Which of 15 crystals that contain aluminium has a transverse speed of sound of 2.765 km/s, within 0.080 km/s? To find out, we calculate the transverse speed of sound for one candidate after another with MACE-MPA-0 in MACE 0.3.16. For each candidate, the volume per atom is known from earlier work, and the table below summarises it.

\begin{tabular}{lr}
\hline
candidate & volume per atom (Å³) \\
\hline
AlNiCu2Ag (Pm) & 13.662 \\
GaAlSb2 (F-43m) & 29.860 \\
AlAs (NiAs type) & 18.552 \\
KHf2AlO6 (Fm-3m) & 14.063 \\
LaTiAlPbO6 (P4\_2/mmc) & 11.848 \\
NaLiAl2Se4 (C222\_1) & 25.990 \\
Cr4AlAuS8 (F-43m) & 18.475 \\
Al6As4PN (Pm) & 20.414 \\
Ba3AlO5 (I4/mcm) & 17.704 \\
YScAlN3 (P2/m) & 11.611 \\
AlInAs2 (Amm2) & 21.148 \\
AlGaIn2Sb4 (P-42m) & 32.843 \\
Al5CuWMo (P4/mmm) & 14.291 \\
AlGa2BP3N (Pm) & 15.873 \\
Al2In2CdHgO8 (Pm) & 12.821 \\
\hline
\end{tabular}

To pick candidates, we rely on what earlier results for crystals that contain aluminium show: those with a larger volume per atom mostly have a lower transverse speed of sound.

The first candidate is KHf2AlO6, and its transverse speed of sound comes out as 3.293 km/s.

That is too high, so a crystal with a larger volume per atom is next: AlAs, whose volume per atom is 18.552 Å³. It gives 2.762 km/s.

With this result the search is complete, as this crystal is the one we set out to find.